**Search among single layers that contain selenium for a target ionisation energy**

The aim is to find, among 11 single layers that contain selenium, one with an ionisation energy of 5.677 eV, within 0.040 eV. Candidates are calculated one at a time with TPSS in VASP 6.6.1. Relaxation of the structures had been done with PBE in advance.

Each candidate's band gap, known from earlier calculations, is given in the following table.

```
candidate    band gap (eV)
HfSe2                  0.7
Hf2SeS3                1.0
GaSe                   2.0
Ga2SeS                 2.2
Zr2Hf2Se5S3            0.7
ZrHfSeS3               1.0
HfSeS                  0.7
InSbTe2Se              0.2
ZrHfSe4                0.6
AlInCdSe4              0.6
Bi4Se3S3               1.4
```

Earlier results for single layers that contain selenium show that those with a larger band gap mostly have a higher ionisation energy, and this guides the choice.

The first candidate is Zr2Hf2Se5S3, with an ionisation energy of 5.883 eV.

Since the result is too high, InSbTe2Se is chosen for its smaller band gap (0.2 eV). It gives 5.074 eV.

Since the result is too low, ZrHfSe4 is chosen for its larger band gap (0.6 eV). It gives 5.694 eV.

This matches the target of 5.677 eV within the tolerance, and after three runs the crystal sought has been found.